# A screen of crystals that contain molybdenum for a chosen Young's modulus

We have 10 crystals that contain molybdenum. We want one whose Young's modulus is 46 GPa, give or take 1 GPa. The Young's modulus comes from SevenNet-l3i5+D3(BJ) calculations in SevenNet, one crystal after another.

From earlier calculations, the formation energy of each candidate is known:

| candidate | structure | formation energy (eV/atom) |
|---|---|---|
| Mo4SeS7 | P3m1 | -0.97 |
| MoTeSe | P-6m2 | -0.48 |
| WMo3Te2S6 | Pm | -0.77 |
| W3MoTe2Se6 | Pm | -0.48 |
| WMo2Se3S3 | Cm | -0.82 |
| WMo3Te2SeS5 | Pm | -0.73 |
| WMo3Te2Se4S2 | Pm | -0.61 |
| WMo3S8 | Pm | -1.01 |
| WMoTeSe3 | C2/m | -0.52 |
| W2Mo2SeS7 | P3m1 | -0.93 |

Among crystals that contain molybdenum, earlier results link formation energy and Young's modulus: those with a higher formation energy mostly have a lower Young's modulus. This helps us pick.

1. First candidate: Mo4SeS7. Result: 68 GPa.
2. The result is above the target. Next: a crystal with a higher formation energy, namely WMo3Te2Se4S2 (-0.61 eV/atom). Result: 46 GPa.

So this is the crystal we were looking for.